The question is which of 15 crystals that contain aluminium has a Debye temperature of 505 K, within 20 K. I calculated the Debye temperature for one candidate at a time, with MACE-MPA-0 in MACE 0.3.16. The mean nearest-neighbour distance of every candidate is already known from earlier calculations. I have listed them below.

| candidate | mean nearest-neighbour distance (Å) |
|---|---|
| Al6InSb5P2 (R3m) | 2.574 |
| AlIn5As6 (Cm) | 2.594 |
| Al2GaInSbAs3 (Cm) | 2.521 |
| V2Zn3Al3 (C222) | 2.596 |
| Hf4AlGaPt2 (Pmmm) | 2.910 |
| ScAlCu2O4 (C2/m) | 1.895 |
| AlGa3O6 (R3) | 1.922 |
| NbAl6W (Cmmm) | 2.645 |
| NbAlO4 (C2/m) | 1.888 |
| AlIn5P6 (P-4m2) | 2.540 |
| AlInO3 (R3m) | 1.954 |
| Al8Co3Ni2Cu3 (Pmm2) | 2.483 |
| Al3CoRhRu (Amm2) | 2.535 |
| Al3GaInN5 (R3m) | 1.925 |
| NbAl2SbO8 (Cm) | 1.880 |

Earlier results tell us something about crystals that contain aluminium. When the mean nearest-neighbour distance is larger, the Debye temperature is mostly lower. I relied on that. AlIn5P6 came first. Its Debye temperature is 305 K. The result is below the target. I moved to a crystal with a smaller mean nearest-neighbour distance, AlInO3 with 1.954 Å. It comes out at 573 K. The value is too high. Next came Al8Co3Ni2Cu3, with a larger mean nearest-neighbour distance of 2.483 Å. That gives 494 K. So this is the crystal that meets 505 K.